**Matching a prescribed electronic permittivity within a set of crystals that contain zinc**

Which of 14 crystals that contain zinc has an electronic permittivity of 2.31, within 0.20? We calculate electronic permittivity for one candidate at a time, at the r2SCAN level with the unnamed plane-wave code.

Previously calculated values of the minimum direct gap for all candidates are collected in the table that follows.

```
candidate         structure  minimum direct gap (eV)
ZnF2                 rutile                    4.278
ZnCd2C3N6              C2/m                    2.845
ZnGa2SiN4             I-42m                    3.006
Zn2AlInO5          P6_3/mmc                    2.147
Zn2SeS                  R3m                    2.059
RbZnF3     cubic perovskite                    6.220
Zn2CdSe2S              P3m1                    1.681
Y3ZnTlP4              P-43m                    2.036
ZnS                  P6_3mc                    2.721
Li2ZnSiS4            Pmn2_1                    3.407
Zn4BeSe5                I-4                    2.351
ZnSe               wurtzite                    1.919
ZnAlAsS                 R3m                    1.818
Ba2ZnMoO6             Fm-3m                    2.707
```

Among crystals that contain zinc, a larger minimum direct gap has mostly gone with a lower electronic permittivity in earlier results. The choice of candidates follows this trend. The first candidate, Li2ZnSiS4, gives an electronic permittivity of 4.33. A larger minimum direct gap is needed, and ZnF2 (4.278 eV) is calculated next, returning 2.42. ZnF2 meets the target with 2.42, after two runs.